The question was at which biaxial strain in the (100) plane the mean nearest-neighbour distance of K3Cd2Cl7 (I4/mmm) reached 2.7792 Å, within 0.0020 Å. It was answered with PBE calculations in VASP. Runs were available for -2.25, -1.5, -0.75 and 0 %, and only for these.

A first run was made at -2.25 %. It gave 2.7414 Å. The result up to this point was too low, and stretching a crystal usually moves its atoms apart. The search accordingly moved to -1.5 %, where the value was 2.7535 Å. Taking a straight line through the previous two runs, the target lay at about +0.09 %. 0 % was the nearest setting available and gave 2.7785 Å. The result lay within the tolerance of the target, so no further runs were made.